## Identification of a crystal with a target bulk modulus among crystals of space group R3 that contain oxygen

The question to be answered is which of 14 crystals of space group R3 that contain oxygen has a bulk modulus of 157.4 GPa, within 4.0 GPa. The bulk modulus is calculated for one candidate at a time with SevenNet-l3i5 in SevenNet.

The table below lists the formation energy of the candidates, taken from earlier calculations.

| candidate | formation energy (eV/atom) |
|---|---|
| GeSb2O6 | −1.2015 |
| Lu2ScAlO6 | −3.4026 |
| Y3TiO6 | −3.2811 |
| ScHfTiCuO6 | −2.8161 |
| SnSb2O6 | −1.2327 |
| Li2NbBiO6 | −1.7966 |
| ScTiRuBiO6 | −2.0199 |
| CdSbO3 | −1.2101 |
| Lu3GaO6 | −3.1584 |
| Li2PbTeO6 | −1.3196 |
| Y3GaO6 | −3.0315 |
| Mg2GeSnO6 | −2.0581 |
| HfTiInCuO6 | −2.3108 |
| Na2TaNbO6 | −2.5323 |

Among crystals of space group R3 that contain oxygen, a higher formation energy has mostly been found to go with a lower bulk modulus. The choice of candidates is guided accordingly. ScHfTiCuO6 is calculated first. The result is 139.4 GPa. The value lies below the target. A candidate with a lower formation energy is therefore needed, and Lu3GaO6, with −3.1584 eV/atom, is calculated, giving 156.2 GPa. This crystal is therefore the one sought, and the search is ended.